For SnSe2 (CdI2 type), I searched for the biaxial strain in the (0001) plane that sets its volume per atom to 25.821 Å³, within 0.040 Å³, using PBE+D3(BJ) in GPAW. The settings available to me were limited to -2, -1, 0, +1 and +2 %.

The first calculation, at 0 %, comes out at 25.467 Å³. So far the value was too low. It is well established that stretching a crystal usually gives it more volume, so the next setting to try was +2 %, and it gave 25.832 Å³. This is within the tolerance, so the search is over. If I interpolate between my runs, the value should be exactly 25.821 Å³ near +1.94 %.